This section determines the pressure that brings the change in volume per atom of K2ZrMoO6 (P4/mmm) to -2.5 %, to within 0.2 %, using PBE as implemented in VASP 6.6.1. Calculations are available only at the settings 2, 4, 6 and 8 GPa.

Starting at 8 GPa, the calculation produces -4.8 %. The result of the first run, made at an end of the range, is too low. Only settings on one side are left, and 4 GPa comes next, giving -2.6 %. This meets the target of -2.5 % within the tolerance, and the search concludes after two runs.